The task is to find, among 14 crystals of space group Fm-3m, a crystal with a band gap of 1.9 eV, to within 0.3 eV. Each candidate is calculated separately with PBE in FLEUR. Structure relaxation was done separately, with PBEsol, before these runs.

The mean atomic mass needs no new calculation. Its values for all candidates are:

```
candidate,mean atomic mass (u)
Cs2SnI6,127
BaSrZr2O6,50
Y6Tl2SiC,98
BaSr3,100
Cs3AlF6,54
Sr2HfGeO6,52
BaCaTi2O6,37
Ba2ZrTiO6,51
LuNbPb2O6,78
LaNbPb2O6,74
YNbPb2O6,69
Rb2KScF6,37
K2WCl6,53
ScNbPb2O6,65
```

For crystals of space group Fm-3m, earlier results link a higher mean atomic mass to a smaller band gap in most cases. The choice of candidates follows this rule.

Starting with YNbPb2O6, we get 2.3 eV.

The value is too high. LaNbPb2O6, with a higher mean atomic mass of 74 u, comes next and gives 1.7 eV.

This is the crystal the search was looking for.